This search identifies, among 12 crystals that contain tantalum, a crystal whose formation energy equals −0.79 eV/atom within 0.10 eV/atom, calculating one candidate at a time (PBE, VASP). Earlier calculations give the volume per atom of each candidate:

```json
[
  {"candidate": "ZrTaSi2Ge2", "structure": "C2", "volume per atom (Å³)": 16.41},
  {"candidate": "CaNdTaZnO6", "structure": "F-43m", "volume per atom (Å³)": 12.75},
  {"candidate": "TaSi3Ge2C2", "structure": "P3m1", "volume per atom (Å³)": 15.14},
  {"candidate": "TaNb2WMo", "structure": "Amm2", "volume per atom (Å³)": 17.15},
  {"candidate": "Y3TaO7", "structure": "Cmmm", "volume per atom (Å³)": 13.70},
  {"candidate": "TaW3O8", "structure": "Pmmm", "volume per atom (Å³)": 11.50},
  {"candidate": "TaNbP2", "structure": "Pmc2_1", "volume per atom (Å³)": 18.37},
  {"candidate": "Ta4Co2WMo", "structure": "P4/mmm", "volume per atom (Å³)": 15.81},
  {"candidate": "TaNbMo2P4", "structure": "Imm2", "volume per atom (Å³)": 15.22},
  {"candidate": "TaNb2Fe3Si3", "structure": "Ima2", "volume per atom (Å³)": 13.68},
  {"candidate": "Ta2NbCo2", "structure": "P4/mbm", "volume per atom (Å³)": 15.18},
  {"candidate": "ZrTa2C3", "structure": "P-3m1", "volume per atom (Å³)": 11.77}
]
```

The choice is guided by earlier results for crystals that contain tantalum: those with a larger volume per atom mostly have a higher formation energy.

The first candidate, Ta4Co2WMo, gives −0.11 eV/atom. This is too high, so a crystal with a smaller volume per atom follows: TaSi3Ge2C2 (15.14 Å³), giving 0.20 eV/atom. Contrary to the rule of thumb, TaSi3Ge2C2 moved the result away from the target. The volume per atom alone does not decide, and the search goes on. Since the value lies above the target, we turn to TaNb2Fe3Si3, whose volume per atom is smaller at 13.68 Å³. It gives −0.58 eV/atom. To lower the result, the next candidate has a smaller volume per atom: ZrTa2C3 at 11.77 Å³, yielding −0.77 eV/atom. This crystal meets the target of −0.79 eV/atom, ending the search after four runs.